The question here is at which share of Zn replaced by Hg the lattice parameter a of ZnTe (zinc blende) reaches 6.390 Å, within 0.020 Å. It is answered with PBEsol calculations in VASP 6.6.1. Calculations for this entry are available only at 0, 25, 50, 75 and 100 %.

The search begins at 0 %, where the result is 6.068 Å. The opening run sat at the end of the available range and fell short of the target. Only one direction is left to try, so 25 % follows, with a result of 6.179 Å. By a linear estimate from the last two runs, the target should lie near 73 %. Using the closest available setting, 75 %, gives 6.403 Å. This meets the target of 6.390 Å within the tolerance, and the search is complete.